The aim is to find the share of Al replaced by Ga at which the density of BaAl2O4 (P6_322) reaches 4.8 g/cm³, within 0.1 g/cm³. Calculations with r2SCAN in the unnamed code are used to answer this. At settings other than 0, 25, 50, 75 and 100 %, no runs could be done.

The search begins at 0 %, and the result there is 4.1 g/cm³.

With the first run at the limit of the range and its value too low, only the settings on the far side were left to try. 25 % came next and gave 4.3 g/cm³.

Going in the same direction, the next run is at 50 %, since the last step was not large enough. The result is 4.6 g/cm³.

A linear estimate from the last two runs puts the target at about 67 %, so the next run is at 75 %, the nearest setting available. It gives 4.8 g/cm³.

This meets the target within the tolerance, which ended the search.